Problem: at which biaxial strain in the (010) plane does the band gap of NaLaZr2O6 (Pmma) reach 4.053 eV, within 0.010 eV? We answer this with calculations using r2SCAN in VASP 6.6.1. Only the settings 0, +1.2, +2.4 and +3.6 % are available for the calculations.

At 0 %, the calculation gives 4.197 eV. The first setting lies at the end of the range. Its value is too high. So the search continues on the one side that is left, with +1.2 %. This gives 4.139 eV.

We keep going in the same direction, to +2.4 %. The value there is 4.052 eV. This lies within the tolerance, so we are done. If we interpolate between the runs, the exact value 4.053 eV lies at roughly +2.39 %.

The table that follows repeats each run described above. The runs are given in the order in which they were made.

```
strain (%)	band gap (eV)
0	4.197
1.2	4.139
2.4	4.052
```